In this section, the biaxial strain in the (0001) plane was sought at which the strain normal to the plane of ZrHfN2 (P-6m2) reached −0.72 % to within 0.08 %. The runs were made with LDA in VASP 6.6.1. Only the settings -1.6, -0.8, +0.8 and +1.6 % were open to calculation.

At −0.8 %, the first calculation yielded 0.42 %. The value obtained so far was too high. Since a crystal that is stretched in a plane usually gets thinner across it, the next run used +1.6 %, which gave −0.73 %.

With this value inside the tolerance, the search was complete after two runs. An interpolation between the runs placed a value of exactly −0.72 % at about +1.579 %.